### Picking one of the crystals that contain magnesium by its maximum zone-centre phonon frequency without LO shift

The question here is which of 12 crystals that contain magnesium has a maximum zone-centre phonon frequency without LO shift of 177.5 cm⁻¹, within 10.0 cm⁻¹. The maximum zone-centre phonon frequency without LO shift is calculated with PBE in the unnamed plane-wave code, one candidate at a time. From earlier calculations, the volume per atom of each candidate is already known. Here they are:

| candidate | volume per atom (Å³) |
|---|---|
| Li3Mg (P6_3/mmc) | 20.2 |
| Mg2ZnSe2S (I-4m2) | 24.5 |
| MgTl2As2 (R-3m) | 27.8 |
| MgRh2O4 (spinel) | 11.5 |
| MgIn2As2 (R-3m) | 25.8 |
| MgS2 (P6_3/mmc) | 21.0 |
| MgIn3 (P4/mmm) | 25.7 |
| MgCdTe2 (Cm) | 35.4 |
| Mg4SiSn3P8 (P3m1) | 24.7 |
| MgO (wurtzite) | 12.2 |
| MgGa2As2 (R-3m) | 22.0 |
| MgZnSe2 (P4/mmm) | 20.2 |

What helps here is that, for crystals that contain magnesium, earlier results show a larger volume per atom mostly going with a lower maximum zone-centre phonon frequency without LO shift. I picked candidates on that basis. The first candidate was Li3Mg, with a maximum zone-centre phonon frequency without LO shift of 319.4 cm⁻¹. Too high, so the search moved to a larger volume per atom. The next candidate, MgIn2As2 with 25.8 Å³, gave 208.6 cm⁻¹. Drawing a straight line through the last two results, the target should lie near a volume per atom of 27.4 Å³. The closest remaining candidate is MgTl2As2 (27.8 Å³), which gave 178.8 cm⁻¹. Since that is close enough to 177.5 cm⁻¹, this crystal is the one the search was meant to find, and the search ends after three runs.